# Setting the maximum zone-centre phonon frequency without LO shift of Y2Se2S (P-6m2) through the biaxial strain in the (0001) plane

At what biaxial strain in the (0001) plane does Y2Se2S (P-6m2) reach a maximum zone-centre phonon frequency without LO shift of 400.22 cm⁻¹, to within 3.00 cm⁻¹? I run PBEsol calculations in VASP 6.6.1 to answer that. The available runs cover -1, 0, +1 and +2 %, with nothing in between.

At 0 %, the first run comes out at 379.33 cm⁻¹. The value is too low. With only one run I cannot tell the direction, so I try +2 % next and get 343.12 cm⁻¹. Drawing a straight line through the last two results, I expect the target near -1.2 %. I run the nearest available setting, -1 %, and get 398.20 cm⁻¹. This meets the target 400.22 cm⁻¹ within the tolerance, so no further runs are needed.